Our question concerns Co3Ru3WMo (P-6m2): which pressure yields a lattice parameter a of 5.2907 Å within 0.0050 Å? We proceed by running PET-OMAD-S calculations in UPET 0.3.1. Since calculations could be done at 0, 5, 10 and 20 GPa only, the question must be answered among these values.

The search opens with a run at 10 GPa, which gives 5.2316 Å.

At present the result is too low. We know that pressure usually shortens the lattice parameters, and this points towards 0 GPa. That setting gives 5.2890 Å. The result is therefore acceptable and no further runs are needed.